**Minimum optical phonon frequency across crystals that contain magnesium: looking for a match**

I want to find which of 11 crystals that contain magnesium has a minimum optical phonon frequency of 32 cm⁻¹, within 6 cm⁻¹. I calculate the minimum optical phonon frequency for one candidate at a time with PBE in the unnamed code. I collected the bulk modulus of the candidates from earlier calculations:

```
candidate    structure  bulk modulus (GPa)
MgGa2Sb2          R-3m                43.8
MgGeO3             R-3               163.7
LiMgP            P-62m                59.3
Mg2ZnCdSe4          Pm                47.0
MgZn2Se3          P3m1                51.9
Mg2HfSnO6           R3               157.1
Mg2TiSiO6           R3               173.5
Mg3ZnIn2         P-62m                40.4
MgZnCdTe3         P3m1                36.6
Mg4SiSn3As8       P3m1                44.4
MgPb2TeSe2        Immm                46.3
```

Previous results for crystals that contain magnesium link a higher bulk modulus with a higher minimum optical phonon frequency in most cases, and I choose the next candidate with that in mind. I started with MgZn2Se3 and got 46 cm⁻¹. To bring the value down I chose Mg3ZnIn2, whose bulk modulus of 40.4 GPa is lower. Its result is 67 cm⁻¹. The rule of thumb fails for Mg3ZnIn2: the result moved away from the target. There is more to it than the bulk modulus. To bring the value down I chose MgZnCdTe3, whose bulk modulus of 36.6 GPa is lower. Its result is 29 cm⁻¹. This is within tolerance, so the search ends here after three runs.